Searching crystals that contain niobium for a target volume per atom

Among 13 crystals that contain niobium, one with a volume per atom of 12.67 Å³, within 0.20 Å³, was searched for by calculating candidates one by one with PBEsol+D3(BJ) in GPAW 26.7.0.

Already known for all candidates, the mean atomic mass is shown below.

| candidate | structure | mean atomic mass (u) |
|---|---|---|
| Nb3In | Pm-3n | 98.4 |
| NbCo2 | cubic Laves | 70.3 |
| Ti3Nb | Cu3Au type | 59.1 |
| NbRu | P4/mmm | 97.0 |
| NbRu3 | Cu3Au type | 99.0 |
| NbRh | P4/mmm | 97.9 |
| Nb3Sn | Pm-3n | 99.4 |
| NbRu | Cmmm | 97.0 |
| NbRu | CsCl type | 97.0 |
| NbW | Cmmm | 138.4 |
| NbB2 | P6/mmm | 38.2 |
| SrNbO3 | cubic perovskite | 45.7 |
| TiNb | Cmmm | 70.4 |

The choice of the next candidate was based on earlier results for crystals that contain niobium, in which a higher mean atomic mass mostly accompanies a larger volume per atom.

1. Starting with NbRu3, we obtain a volume per atom of 13.88 Å³.
2. Being too high, the value calls for a lower mean atomic mass. For NbRu (P4/mmm), with 97.0 u, the result is 14.98 Å³.
3. Moving away from the target, the result of NbRu (P4/mmm) shows that the mean atomic mass is not the only relevant factor. We continued with further candidates. With the value above the target, we turned to TiNb, whose mean atomic mass is lower at 70.4 u, giving 16.11 Å³.
4. The result for TiNb moved away from the target, contrary to the rule of thumb, so the mean atomic mass is evidently not the only factor. The search continues. Next, SrNbO3 was chosen for its lower mean atomic mass of 45.7 u, since the previous value was too high. It yields 12.68 Å³.

No other candidates were needed, because this crystal meets the target of 12.67 Å³ within the tolerance.